# Finding the right share of Cl replaced by Br for a chosen maximum zone-centre vibration frequency in HfTiN2Cl2 (P2_1/m)

We want the share of Cl replaced by Br at which HfTiN2Cl2 (P2_1/m) has a maximum zone-centre vibration frequency of 687.56 cm⁻¹, to within 0.80 cm⁻¹, and we find it with SevenNet-0+D3(BJ) calculations in SevenNet. Only 25, 50, 75 and 100 % are available as settings for the runs.

At 50 %, the first calculation comes out at 698.65 cm⁻¹. That lies above the target. To see which way to go, a second run is made at 25 %, and it gives 703.42 cm⁻¹. Since the value drifted further from the target, we switch to the other side, at 100 %, and get 687.34 cm⁻¹. With this result inside the tolerance, the search is complete after three runs. To hit 687.56 cm⁻¹ exactly, interpolation between the runs points to roughly 99.0 %.